# Shear strain between [100] and [001] required for a target mean nearest-neighbour distance in Ti2CuSb3 (P-4m2)

A target mean nearest-neighbour distance of 2.7677 Å, with a tolerance of 0.0007 Å, is set for Ti2CuSb3 (P-4m2). The required shear strain between [100] and [001] is located by calculations with r2SCAN in VASP. The available settings are limited to 0, +1.8, +3.6 and +5.4 %.

A first run is made at +3.6 % and gives 2.7730 Å. A second run at +1.8 % is needed, because the first value is too high and one run gives no direction. It yields 2.7777 Å. By linear estimate, the target should be reached at about +5.6 %. The next run is therefore made at +5.4 %, which gives 2.7678 Å. This lies within the tolerance of the target, and the search is stopped here.